Here there are 9 crystals of two elements, and the goal is the one whose density comes to 6.4 g/cm³, within 0.4 g/cm³. Each candidate is calculated separately with CHGNet 0.3.0, using the chgnet package.

Each candidate's mean atomic mass is already available, as listed here:

| candidate | structure | mean atomic mass (u) |
|---|---|---|
| NbC | NiAs type | 52.5 |
| SiO2 | rutile | 20.0 |
| Ga2O3 | C2/m | 37.5 |
| Ti3Hg | Pm-3n | 86.0 |
| WMo | Cmme | 139.9 |
| Si5Ge | Imm2 | 35.5 |
| Si3N4 | P6_3/m | 20.0 |
| LiPt | WC type | 101.0 |
| Ni3Si | Cu3Au type | 51.0 |

We lean on earlier results for crystals of two elements here, which show that those with a higher mean atomic mass mostly also have a higher density.

We start with WMo, and its density comes out as 14.4 g/cm³. We're above the target, so we pick Ni3Si, whose mean atomic mass of 51.0 u is lower. That gives 7.9 g/cm³. A straight line through the last two results puts the target at a mean atomic mass of about 30.5 u. Among the candidates left, Si5Ge comes nearest with 35.5 u, and it gives 2.8 g/cm³. We're below the target, so we pick Ga2O3, whose mean atomic mass of 37.5 u is higher. That gives 5.7 g/cm³. If you put the results up on the board next to the rule that guided the search, they say the mean atomic mass of the crystal we are looking for ought to lie between 37.5 u and 51.0 u. When we check the candidates we have not tried yet, though, none of them lands in that range. The nearest result was 5.7 g/cm³, which came from Ga2O3.